Which of 9 films that contain selenium has an electron affinity of 4.716 eV, within 0.050 eV? The electron affinity is calculated for one candidate at a time, with PBEsol in GPAW. The band gap of every candidate is known from earlier calculations. We list them below.

```json
[
  {"candidate": "Ag2Se(100)", "crystal structure": "P2_12_12_1", "film": "4.5 Å", "band gap (eV)": 1.227},
  {"candidate": "MgHgSe2(11-20)", "crystal structure": "R3m", "film": "6.4 Å", "band gap (eV)": 1.437},
  {"candidate": "Cd3SeS2(110)", "crystal structure": "Cmc2_1", "film": "12.6 Å", "band gap (eV)": 1.510},
  {"candidate": "GaAgTeSe(11-20)", "crystal structure": "P3m1", "film": "9.6 Å", "band gap (eV)": 0.789},
  {"candidate": "HgSe(10-10)", "crystal structure": "P3_121", "film": "13.5 Å", "band gap (eV)": 0.903},
  {"candidate": "ZnSe(10-10)", "crystal structure": "wurtzite", "film": "3.4 Å", "band gap (eV)": 2.287},
  {"candidate": "Sn2SeS(100)", "crystal structure": "Pmn2_1", "film": "4.1 Å", "band gap (eV)": 0.797},
  {"candidate": "MgSe(001)", "crystal structure": "rock salt", "film": "5.4 Å", "band gap (eV)": 2.419},
  {"candidate": "Mg2SeS(010)", "crystal structure": "Pmmn", "film": "21.3 Å", "band gap (eV)": 1.895}
]
```

Earlier results for films that contain selenium show a trend. Those with a larger band gap mostly have a smaller electron affinity. We use this to guide the choice.

The first candidate is ZnSe(10-10). Its electron affinity comes out at 3.444 eV. The result is below the target. The next choice is HgSe(10-10), with a smaller band gap of 0.903 eV. It gives 4.741 eV. This crystal meets the target. The search took two runs.